This entry looks for the biaxial strain in the (10-10) plane at which CoPd (R-3m) has a volume per atom of 12.718 Å³, within 0.020 Å³. The runs use PBEsol in Quantum ESPRESSO. Calculations can be run at -1.5, -0.75, 0, +0.75 and +1.5 % and at no other settings.

Starting at 0 % gives a value of 12.820 Å³.

A value that is too high calls for a change of setting. It is known that stretching a crystal usually gives it more volume. This points to -0.75 %. With -0.75 %, the value is 12.711 Å³. The result meets the target within the tolerance. No further runs are needed.